## Target static permittivity for MgSc2GeO6 (P2_1/c): scan of pressure

Sought: the pressure at which MgSc2GeO6 (P2_1/c) has a static permittivity of 17.19, within 0.20. Calculations with r2SCAN in the unnamed plane-wave code. Runs are possible only at 0, 5, 10 and 15 GPa.

At 0 GPa the value is 20.47.

5 GPa is tried next, as the first run, made at the outermost setting, came out too high and left settings on one side only. Result: 18.92.

The last two runs, joined by a straight line, put the target near 10.6 GPa. At 10 GPa, the closest setting available: 17.64.

Moving further the same way, to 15 GPa, gives 16.58.

Between 10 GPa and 15 GPa the result passes 17.19, but neither setting is close enough. Best available: 10 GPa, 17.64. Estimated crossing by linear interpolation: about 12.1 GPa.